## Target birefringence for MgS (rock salt): a search over biaxial strain in the (001) plane

The question addressed is which biaxial strain in the (001) plane gives MgS (rock salt) a birefringence of -0.006 to within 0.001. The answer comes from a series of PBEsol calculations in VASP. The available settings are -1.5, -0.75, 0, +0.75 and +1.5 %, and runs at any other setting are not possible.

Starting at 0 %, the workflow obtains 0.000. The value lies above the target. Since one run alone does not reveal the direction, a second run is made at +1.5 %, which gives -0.013. From the last two points, a linear estimate places the target at roughly +0.69 %. The run at +0.75 %, the closest setting on offer, returns -0.006. With this, the target of -0.006 is met within the tolerance, and no further runs are needed.